The aim is to find the strain along [111] under uniaxial stress at which the maximum zone-centre phonon frequency without LO shift of MgO (rock salt) reaches 380.20 cm⁻¹, within 1.00 cm⁻¹. This is determined by calculations with PBEsol in Quantum ESPRESSO 7.5. The runs are restricted to the settings 0, +1, +2 and +3 %.

The first run, at +3 %, gave 365.18 cm⁻¹. A value that was too low was obtained with the first run, which used an extreme setting. Settings on one side only are left to be tried. +1 % was run next and yielded 379.63 cm⁻¹. This is within the tolerance of the target, and the search was ended after two runs.